Finding a crystal with a target mean nearest-neighbour distance among crystals that contain tellurium

The aim was to find, among 10 crystals that contain tellurium, a crystal whose mean nearest-neighbour distance is 2.631 Å to within 0.010 Å. Each candidate was calculated separately using LDA in SIESTA. The mean atomic mass of each candidate is already known and is listed below.

```json
[
  {"candidate": "Zn5Te3Se2", "structure": "I-4m2", "mean atomic mass (u)": 86.76},
  {"candidate": "HgSnTeSe", "structure": "R3m", "mean atomic mass (u)": 131.47},
  {"candidate": "Mg3CdTe4", "structure": "P-43m", "mean atomic mass (u)": 86.97},
  {"candidate": "Mg2Cd4Te3Se3", "structure": "P3m1", "mean atomic mass (u)": 93.16},
  {"candidate": "Mg3TeSeS", "structure": "Imm2", "mean atomic mass (u)": 51.92},
  {"candidate": "Mg3Zn3TeSe3S2", "structure": "P31m", "mean atomic mass (u)": 58.14},
  {"candidate": "Cd2TeSe", "structure": "P4/nmm", "mean atomic mass (u)": 107.85},
  {"candidate": "AlTlTeSe", "structure": "R3m", "mean atomic mass (u)": 109.48},
  {"candidate": "ZrHfTeSe3", "structure": "Pm", "mean atomic mass (u)": 105.70},
  {"candidate": "Mg2In2Te2S3", "structure": "P-3m1", "mean atomic mass (u)": 69.96}
]
```

The choice of the next candidate is guided by earlier results for crystals that contain tellurium, in which a higher mean atomic mass mostly coincided with a larger mean nearest-neighbour distance.

The calculation for ZrHfTeSe3, the first candidate, gives 2.677 Å. That is too high, so the next candidate should have a lower mean atomic mass: Mg2Cd4Te3Se3, at 93.16 u. It gave 2.639 Å. This is the crystal in question, and the search ends after two runs.